**Which of the crystals of space group P4/mmm has the wanted density**

Problem: which of the 10 crystals of space group P4/mmm has a density of 5.3 g/cm³, to within 0.3 g/cm³? The density is calculated with PBEsol in GPAW, one candidate at a time. The candidates are listed below with their mean atomic mass, which is known beforehand.

| candidate | mean atomic mass (u) |
|---|---|
| LiGa2Pd | 63.20 |
| NiRuSi4 | 45.35 |
| Co2PtSi3 | 66.20 |
| VMn2FeO6 | 31.27 |
| Ba2NbBiO6 | 67.25 |
| TaCu2Rh | 102.74 |
| Na4In2SbAs | 64.79 |
| AgPd | 107.15 |
| KSnI2Br | 98.30 |
| SrCaF4 | 33.95 |

For crystals of space group P4/mmm, earlier results show the density is mostly higher where the mean atomic mass is higher. That points the way.

1. The calculation for TaCu2Rh, taken first, gives 12.5 g/cm³.
2. Above target, so the next candidate has a lower mean atomic mass. This is SrCaF4, at 33.95 u, giving 3.9 g/cm³.
3. From the last two results, a straight line places the target at about 45.15 u in mean atomic mass. We take NiRuSi4 (45.35 u) and obtain 5.4 g/cm³.

The result agrees with the target of 5.3 g/cm³ within the tolerance, so this is the crystal sought.